The change in volume per atom of Pd (fcc) as a function of the pressure

The question is at which pressure the change in volume per atom of Pd (fcc) reaches -1.729 %, to within 0.100 %. Calculations with CP2K at the PBE level are used to answer it. Calculations are, however, available only at 1.5, 3, 4.5 and 6 GPa, so the answer must be drawn from these settings alone.

We begin at 1.5 GPa, which gives -0.875 %.

3 GPa is taken next, because the first run, made at the outermost setting, returned a value that was too high and so left only one direction open. The value at 3 GPa is -1.696 %.

As this is within the tolerance of the target, the search is complete, having required two runs in all.